Finding the biaxial strain in the (0001) plane that gives AlGa3In2Sb6 (P3m1) a target mean nearest-neighbour distance

The task is to find the biaxial strain in the (0001) plane that puts the mean nearest-neighbour distance of AlGa3In2Sb6 (P3m1) at 2.694 Å, with a tolerance of 0.001 Å. We calculate with r2SCAN, using GPAW 26.7.0. The available settings are -0.5, 0, +0.5 and +1 %. There are no runs at any other setting.

First run, at +0.5 %: 2.689 Å. We know that stretching a crystal usually moves its atoms apart. With the current value too low, that points to +1 %, and the run there gives 2.694 Å. That meets the target of 2.694 Å within the tolerance, which ends the search.